## Finding the strain along [100] under uniaxial stress that gives Ga2In3P5 (I-4m2) a chosen uniaxial stress

For Ga2In3P5 (I-4m2), the task is to find the strain along [100] under uniaxial stress at which the uniaxial stress equals 1.2 GPa to within 0.2 GPa. The runs below are PBE calculations done in VASP. The set of allowed settings is limited to -2.4, -1.2, +1.2 and +2.4 %.

The first run, at -1.2 %, gives -1.2 GPa. At this point the value is too low. It is known that more stretching needs more tensile stress, so the search moves to +1.2 %. The result there is 1.1 GPa. This is within the tolerance, so the search ends after two runs.